## Finding the biaxial strain in the (001) plane at which GaInSeS (Pmn2_1) reaches a target mean nearest-neighbour distance

The task is to find the biaxial strain in the (001) plane at which GaInSeS (Pmn2_1) has a mean nearest-neighbour distance of 2.439 Å, to within 0.001 Å. Calculations with r2SCAN, performed in VASP 6.6.1, provide the answer. Each run must use one of the following settings: -2, -1, 0, +1 and +2 %.

At 0 %, the calculation yields 2.442 Å. It is known that stretching a crystal usually moves its atoms apart. With the present value too high, the search therefore continues with -1 %, and the result is 2.439 Å. This agrees with the target of 2.439 Å within the tolerance, which concludes the search after two runs.